### Matching a target Young's modulus within a set of crystals that contain hafnium

The question addressed is which of 12 crystals that contain hafnium reaches a Young's modulus of 44.01 GPa, within 5.00 GPa. The Young's modulus is obtained candidate by candidate from PET-OMat-S+D3(BJ) calculations in UPET.

The candidates and their volume per atom, as known from earlier calculations, are given in the table below.

| candidate | volume per atom (Å³) |
|---|---|
| ZrHfSeS3 (Cm) | 22.450 |
| Hf2InPt2Sb (I-42d) | 20.979 |
| ZrHfSnS6 (P3m1) | 21.980 |
| HfSn3Se4S4 (Pm) | 24.055 |
| ZrHf3SeS7 (Cm) | 21.985 |
| HfSn2Se6 (C2/m) | 25.407 |
| Hf3Se2S4 (C2/m) | 22.546 |
| HfCl4 (P2/c) | 27.408 |
| HfSO (P2_13) | 15.020 |
| HfPtSe2S2 (Pm) | 21.129 |
| Hf2AgIrSn2 (R3m) | 21.430 |
| Zr3HfSi4S4 (I4mm) | 16.450 |

Since earlier results for crystals that contain hafnium show a lower Young's modulus mostly where the volume per atom is larger, the candidates are chosen with this in view.

HfSO is calculated first. Its Young's modulus is 153.88 GPa.

As the result exceeds the target, the next candidate should have a larger volume per atom. Hf2InPt2Sb, at 20.979 Å³, is chosen and yields 176.82 GPa.

The value obtained for Hf2InPt2Sb runs counter to the rule of thumb and lies further from the target. Other influences besides the volume per atom are thus at work, and the search goes on. Since the result is too high, the search moves to a larger volume per atom. The candidate HfCl4, whose volume per atom is 27.408 Å³, gives 15.41 GPa.

A straight line through the last two results puts the target at a volume per atom of about 26.269 Å³. Of the remaining candidates, HfSn2Se6 comes closest, at 25.407 Å³, and gives 47.41 GPa.

It is thus the crystal that was sought, and the search ends here.